## Search over pressure for a chosen isotopically pure lattice thermal conductivity at 300 K of BAsO4 (I-4)

This entry records a search over pressure for BAsO4 (I-4). The target is an isotopically pure lattice thermal conductivity at 300 K of 30.26 W/(m K), within 0.30 W/(m K), and each run is a PBEsol calculation in VASP 6.6.1. The available runs cover 0, 2.5, 5 and 10 GPa and nothing in between.

The first run, at 2.5 GPa, gives 35.05 W/(m K). Since the result is too high and one point gives no direction, I add a run at 0 GPa. It gives 35.48 W/(m K). Wrong direction. At 5 GPa, on the other side, the result is 33.19 W/(m K). A linear estimate gives about 11.4 GPa. The nearest available setting is 10 GPa, and there the value is 30.16 W/(m K). That is close enough, so no further runs were needed.